# NiSi2 (fluorite): setting the volume per atom by biaxial strain in the (110) plane

For NiSi2 (fluorite), the volume per atom depends on biaxial strain in the (110) plane. Which value gives 13.242 Å³, within 0.020 Å³? HSE06 calculations in the unnamed code decide. Each run must use one of the listed settings. These are 0, +0.75, +1.5 and +2.25 %.

The first run, at 0 %, gives 13.012 Å³. Our value is too low. Because stretching a crystal usually gives it more volume, the search moves toward +0.75 %. That run gives 13.117 Å³.

By a straight line through the last two points, the target lies at about +1.64 %. The run at +1.5 %, the nearest setting, gives 13.229 Å³. It meets the tolerance. In total the search took three runs.